I want to find the biaxial strain in the (010) plane at which Al2GaInSbAsP2 (Cm) has a density of 4.303 g/cm³, within 0.009 g/cm³. For this, I run PET-OMat-S+D3(BJ) calculations in UPET. The set of settings I can compute is fixed to -3, -2, -1 and 0 %, and no other setting can be checked.

At 0 %, the first calculation yields 4.286 g/cm³. The last run left the value too low. Given that stretching a crystal usually lowers its density, the next setting should be -1 %. With it I get 4.332 g/cm³. I stop here with no setting inside the tolerance. The results for the adjacent settings -1 % and 0 % lie on either side of 4.303 g/cm³. Of these, 0 % comes closer, at 4.286 g/cm³. Interpolating linearly between them, I would expect the target at about -0.4 %.